The task was to set the biaxial strain in the plane normal to [001] so that Na2S (antifluorite) had a pressure of 0.23 GPa, within 0.08 GPa. Calculations with PBE in the unnamed plane-wave code answered it. We could run the calculations at -2.5, -2, -1.5, -1, -0.5, +0.5, +1, +1.5, +2.5 and +3 % and at no other settings.

The search began at +1.5 %, which gave -0.58 GPa. The current value was too low. The next step followed from the fact that stretching a crystal lowers the pressure in it. We chose +0.5 %. It gave -0.20 GPa. From the last two runs, a straight line gave about -0.63 %. We took -0.5 %, the closest available. It gave 0.21 GPa. The result was close enough to the target of 0.23 GPa. The search ended after three runs.